Using PBE in SIESTA, we look for the strain along [111] under uniaxial stress at which the volume per atom of NaLiSiH6 (F-43m) equals 10.07 Å³ to within 0.01 Å³. Keep in mind that calculations are available only at -0.5, 0, +0.5 and +1 %, so the answer has to be one of these settings.

At 0 %, the first calculation yields 10.04 Å³. So far the result is too low. Recall that stretching a crystal usually gives it more volume. Following that, we try +1 % next and obtain 10.10 Å³. A straight line through the last two runs reaches the target at about +0.50 %. The nearest available setting is +0.5 %, which gives 10.07 Å³. That is close enough to the target of 10.07 Å³, and the search ends after three runs.